**A target elastic constant C13 among crystals of space group P31m**

The question is which of 13 crystals of space group P31m reaches an elastic constant C13 of 79.2 GPa, with a tolerance of 3.0 GPa. PET-OMat-S calculations in UPET 0.3.1 test one candidate at a time. The table lists the formation energy for each candidate, taken from earlier calculations.

| candidate | formation energy (eV/atom) |
|---|---|
| AlGa2In3Sb6 | −0.11 |
| ScAl2In3N6 | −0.68 |
| MgCd5SeS5 | −0.76 |
| Ga6AsN5 | −0.34 |
| Al6AsP2N3 | −0.65 |
| AlGa2In3As6 | −0.28 |
| Al6AsN5 | −1.13 |
| Al3GaB2Sb6 | 0.14 |
| AlGa2In3P6 | −0.33 |
| Sc3Al3In5BN12 | −0.72 |
| Al5GaN6 | −1.31 |
| Al2GaIn3N6 | −0.45 |
| Al3Ga3As2PN3 | −0.31 |

Within crystals of space group P31m, formation energy and elastic constant C13 mostly move in opposite directions in earlier results, with a higher formation energy giving a lower elastic constant C13. This guides which candidate comes next.

1. The first candidate is AlGa2In3As6, and its elastic constant C13 comes out as 23.4 GPa.
2. Since the value is too low, Al6AsN5 follows, with its lower formation energy of −1.13 eV/atom. The result is 77.3 GPa.

This crystal is the one that was looked for, so the search ends here.